Here the question is which of 14 crystals of space group Pm gives a band gap of 1.155 eV. A deviation of 0.100 eV is allowed. The band gap is calculated candidate by candidate, using mBJ in VASP 6.6.1. The crystal structures were relaxed beforehand with r2SCAN. The mean atomic mass is already available for all candidates. The table gives it.

```
candidate     mean atomic mass (u)
ScIn3N4                      55.68
WGeO5                        48.07
Cd2Hg6Te6SeS                144.06
ScAl3N4                      22.74
ScGa3N4                      38.77
In3BN4                       51.41
Sc3Al3Ga2N8                  29.21
Mg2ZnCdO4                    36.30
Si4GeSnN8                    29.70
Mg4ZnCdO6                    30.92
LaLuAl2O6                    46.38
Y2Sc3In3N8                   48.07
ZrSnPb2O6                    72.03
GaIn3N4                      58.78
```

The choice is guided by earlier results. In crystals of space group Pm, the mean atomic mass and the band gap mostly move in opposite directions. A higher mean atomic mass points to a smaller band gap.

The first candidate is Mg2ZnCdO4. Its band gap comes out at 2.861 eV.

Too high. The next candidate needs a higher mean atomic mass. That is GaIn3N4, at 58.78 u. Its result is 1.120 eV.

The value lies within the tolerance. The crystal we wanted has been found.